The minimum direct gap of TlBiS2 (R-3m) depends on the pressure. The aim is a value of 0.57 eV, within 0.01 eV. The runs use r2SCAN in VASP. Calculations are available only at 0, 0.5, 1, 1.5 and 2 GPa.

The first run is at 0.5 GPa. It gives 0.69 eV. This is above the target. A second point is needed to see the trend. At 0 GPa the value is 0.73 eV. The straight line through the last two points gives 2.00 GPa. The nearest possible setting is 2 GPa. There the value is 0.57 eV. This is within the tolerance. The search ends here.